The question is which of 14 crystals of space group Fm-3m has a Young's modulus of 109 GPa, within 10 GPa. The Young's modulus is calculated with PBEsol in VASP 6.6.1, one candidate after the other.

The following table gives the known volume per atom of the candidates. All values are from earlier calculations.

| candidate | volume per atom (Å³) |
|---|---|
| Pd6SnPb | 16.08 |
| Cs2AgBiBr6 | 35.01 |
| NaScTi2O6 | 11.00 |
| Li3Ga | 15.50 |
| Nb3Ag | 17.33 |
| Sr2RuH6 | 11.83 |
| Cs2TeBr6 | 35.66 |
| Ca2RuH6 | 10.04 |
| SrTi2PbO6 | 11.95 |
| W3Mo | 15.62 |
| CaSiF6 | 15.26 |
| Ba2TaGaO6 | 12.96 |
| SrCaNb2O6 | 12.79 |
| CaTi2SnO6 | 11.63 |

The search relies on a rule for crystals of space group Fm-3m. From earlier results, those with a larger volume per atom mostly show a lower Young's modulus.

We start with SrTi2PbO6. It gives 270 GPa. Above the target, so we move to a larger volume per atom. Nb3Ag has 17.33 Å³ and gives 105 GPa. This crystal meets the target of 109 GPa. The search ends here.